The question now is at which share of Ti replaced by Sc the lattice parameter a of TiB2 (P6/mmm) reaches 3.05 Å, to within 0.01 Å. I answer it with PBEsol calculations in VASP. Runs are possible at 0, 33.3, 66.7 and 100 %, and at no other settings.

My first calculation is at 66.7 %. It gives 3.09 Å.

The result lies above the target, and a second run is needed to find the direction. At 33.3 % it comes out at 3.05 Å. This is close enough to the target of 3.05 Å, and the search ends after two runs.